We want the share of P replaced by As at which InP (zinc blende) has a volume per atom of 27.252 Å³, within 0.200 Å³. To find it, runs are made with PBE in Quantum ESPRESSO 7.5. The choice of settings is limited to 0, 25, 50, 75 and 100 %, and no further values can be calculated.

At 100 %, the starting point, the result is 29.630 Å³. With the first setting already at the limit of the range and its result too high, every remaining candidate lies on one side. Next in line is 50 %, with a result of 27.991 Å³.

The last two points, joined by a straight line, reach the target at about 27 %. The closest available setting, 25 %, gives 27.152 Å³. That is close enough to the target to count, and the search ends here.